## A screen of crystals of space group P4/mmm for a chosen elastic constant C12

Goal: an elastic constant C12 of 158.5 GPa, within 6.0 GPa. Candidates: 11 crystals of space group P4/mmm. Method: r2SCAN in VASP, one candidate per run. Earlier calculations give the volume per atom of each candidate:

| candidate | volume per atom (Å³) |
|---|---|
| HfTaSi2 | 17.86 |
| CuSnPF | 17.18 |
| SrCdO2 | 15.19 |
| BaSrZr2O6 | 14.59 |
| HfTiN2 | 10.64 |
| MnGa2 | 16.30 |
| YScN2 | 13.17 |
| PdPt | 15.11 |
| Ge2TeS | 23.39 |
| HfTaGe2 | 18.72 |
| HfTaC2 | 11.71 |

We use a trend from earlier results. In crystals of space group P4/mmm, the elastic constant C12 is mostly lower when the volume per atom is larger.

For HfTaGe2, the first candidate, the elastic constant C12 is 150.3 GPa. Too low. We move to a smaller volume per atom and pick HfTaSi2, whose volume per atom is 17.86 Å³. This gives 157.5 GPa. This crystal meets the target of 158.5 GPa. The search ends after two runs.